There are 11 crystals of space group P-1 to choose from. The aim is a density of 4.9 g/cm³, within 0.1 g/cm³. Candidates are calculated one after the other with rev-vdW-DF2 in VASP.

For every candidate, the mean atomic mass is already known. The table lists it.

| candidate | mean atomic mass (u) |
|---|---|
| Cd3Br4Cl2 | 80.86 |
| Ge3SnSe4 | 81.56 |
| Sn5PbO8 | 66.34 |
| NbS2Br2 | 63.37 |
| Ge4Se3S | 69.94 |
| CrBr2 | 70.60 |
| NbS3 | 47.27 |
| CuGeH12N2O6 | 12.38 |
| NiSb2F12 | 35.35 |
| In2Ge4O11 | 40.95 |
| PdPtSe2S2 | 87.26 |

Earlier results suggest a rule that holds for crystals of space group P-1. Where the mean atomic mass is higher, the density is mostly higher as well. We follow this rule in choosing candidates.

The search starts with NbS2Br2, which gives 4.3 g/cm³. This is too low. The next candidate should have a higher mean atomic mass. We take Cd3Br4Cl2, with a mean atomic mass of 80.86 u. It gives 4.8 g/cm³. This is the crystal we were looking for.